The task is to find the biaxial strain in the (0001) plane at which the volume per atom of MgZnO2 (R3m) reaches 11.27 Å³, within 0.03 Å³. LDA calculations in Quantum ESPRESSO provide the answer. The setup permits calculations at -2, -1, 0, +1 and +2 % and at no other settings.

We start at −2 % and obtain 11.14 Å³.

The current result is too low, and stretching a crystal usually gives it more volume. The search therefore tries −1 % next and obtains 11.27 Å³.

This lies within the tolerance around the target of 11.27 Å³, so the search stops after two runs.